Which of 11 crystals that contain bismuth has a maximum zone-centre phonon frequency without LO shift of 616.99 cm⁻¹, within 20.00 cm⁻¹? The maximum zone-centre phonon frequency without LO shift is calculated for one candidate at a time with PET-OMat-S in UPET.

The volume per atom of each candidate is known from earlier calculations and is listed in the table below.

```
candidate              volume per atom (Å³)
GaInBiAs (R3m)                         31.5
Na3BiO4 (Cmmm)                         13.6
MgMnBi (half-Heusler)                  23.9
NaLiBi2Se4 (P4mm)                      27.1
ScTi2BiO6 (P4/mmm)                     11.9
ScFe2BiO6 (R3)                         12.1
LaYAu2Bi4 (P4mm)                       27.6
Li2NbBiO6 (Fm-3m)                      13.6
BaCaMg4Bi4 (P2/m)                      33.1
Ca3Ag3BiP2 (P-6)                       22.5
AlFeBi2O6 (R3)                         12.1
```

Among crystals that contain bismuth, a larger volume per atom has mostly gone together with a lower maximum zone-centre phonon frequency without LO shift in earlier results. The search uses this as a guide. We start with LaYAu2Bi4. Its maximum zone-centre phonon frequency without LO shift comes out as 117.85 cm⁻¹. Because the last result falls short of the target, ScFe2BiO6 is taken next for its smaller volume per atom of 12.1 Å³. Its result is 608.44 cm⁻¹. The deviation is within the tolerance. The crystal sought has therefore been found after two runs.